Using Quantum ESPRESSO with PBEsol, we calculate the electron affinity of 11 films with (110) faces one at a time until one comes within 0.1 eV of 1.6 eV.

Earlier calculations give the mean nearest-neighbour distance of each candidate, as listed below.

```
candidate       crystal structure                     film  mean nearest-neighbour distance (Å)
Sc3AlInN5(110)               I4mm                    4.4 Å                               2.0829
BaS(110)                        –  11 Å, Ba at the surface                               3.0706
SnPbTe2(110)               P4/mmm                    9.6 Å                               3.0841
MgZnO2(110)                P4/mmm                   10.6 Å                               2.1113
InAlN2(110)                P4/mmm                    8.8 Å                               2.0953
SnSiO4(110)                C222_1                   15.3 Å                               1.6884
HfSiO4(110)                 F-43m                   11.6 Å                               1.6713
Sc3InN4(110)               P4/mmm                    9.0 Å                               2.1878
AlN(110)                rock salt                    8.6 Å                               1.9447
BaSrTe2(110)                    –  10 Å, Sr at the surface                               3.2682
RbBr(110)               CsCl type                   14.4 Å                               3.4945
```

Earlier work on films with (110) faces suggests a helpful rule for them: where the mean nearest-neighbour distance is larger, the electron affinity is mostly smaller. This guides the choice. The first candidate is HfSiO4(110), with an electron affinity of 4.6 eV. With the result above the target, we try RbBr(110), whose mean nearest-neighbour distance of 3.4945 Å is larger. Its result is 1.6 eV. That makes it the crystal the search was after, and it ends after two runs.